# Which biaxial strain in the (10-10) plane gives HfSiC2 (P6_3mc) the wanted density

We searched for the biaxial strain in the (10-10) plane that gave HfSiC2 (P6_3mc) a density of 7.163 g/cm³, within 0.007 g/cm³. The calculations used PBE+SOC in the unnamed plane-wave code. The answer had to come from runs at 0, +0.5, +1 and +1.5 %. Those were the only settings allowed.

First we tried 0 %. That gave 7.207 g/cm³. Stretching a crystal usually lowers its density. The value so far was too high, so this fixed the side to search. We ran +0.5 % and obtained 7.161 g/cm³. With 7.161 g/cm³ at +0.5 %, the target was met. In total we made two runs. An interpolation between the runs placed exactly 7.163 g/cm³ at about +0.478 %.